Candidates are calculated one after another until one has a substitution energy of 2.37 eV, within 0.05 eV. The pool holds 10 chlorine-doped crystals that contain sulfur. The method is PBE in VASP 6.6.1.

Earlier calculations provide the distance to the site's neighbours for all candidates. The table gives them.

```
candidate  crystal structure                                                                 defect  mean distance to neighbours (Å)
Hf2Si2SeS               P4mm                                             Cl-doped, cell of 24 atoms                            2.744
Pb2SeS                  R-3m                                             Cl-doped, cell of 28 atoms                            3.214
ZnBeS2                  P3m1     Cl-doped, −3% biaxial strain in the (0001) plane, cell of 36 atoms                            2.406
Mg2TeS                    Cm  Cl-doped, +2.4% biaxial strain in the (11-20) plane, cell of 32 atoms                            2.842
Zn3Se2S                 P3m1                                             Cl-doped, cell of 24 atoms                            2.625
K2S             antifluorite                                             Cl-doped, cell of 24 atoms                            3.418
MgZn2HgS4               P3m1                                             Cl-doped, cell of 32 atoms                            2.739
ZrSO                   P2_13                                             Cl-doped, cell of 24 atoms                            2.949
NiS                NiAs type                                             Cl-doped, cell of 36 atoms                            2.556
ScS                     R-3m      Cl-doped, +3% biaxial strain in the (111) plane, cell of 32 atoms                            2.845
```

Earlier results for chlorine-doped crystals that contain sulfur show a trend. Those with a larger distance to the site's neighbours mostly have a lower substitution energy. This guides the choice of candidate.

The search starts with Cl-doped Pb2SeS. The result is −0.25 eV. The result falls short. Next comes Cl-doped ZnBeS2, with a smaller distance to the site's neighbours of 2.406 Å. The calculation gives 2.40 eV. This is the crystal sought. The search stops after two runs.